# Locating the thickness of a film with (10-10) faces at which ZnO (wurtzite) attains a target electron affinity

We determine the thickness of a film with (10-10) faces at which the electron affinity of ZnO (wurtzite) reaches 4.554 eV to within 0.030 eV, using PBE0@PBE calculations in GPAW. The crystal structures had previously been relaxed with PBE. No settings other than 5.7, 8.5, 11.4 and 14.2 Å were included in the calculations.

At 5.7 Å, the first run returns 4.105 eV.

The starting setting lay at the end of the available range and produced a value that was too low. Only settings on one side are thus admissible, and 8.5 Å, tested next, gives 4.415 eV.

The direction of the last step was correct but its size too small. Continuing to 14.2 Å gives 4.633 eV.

As the target is enclosed by the runs at 8.5 Å and 14.2 Å, we proceed to 11.4 Å, between them, and obtain 4.553 eV.

As this matches 4.554 eV within the tolerance, the procedure is complete after four runs.

All calculations are summarised in the following table, in chronological order.

```
thickness (Å)  electron affinity (eV)
5.7                             4.105
8.5                             4.415
14.2                            4.633
11.4                            4.553
```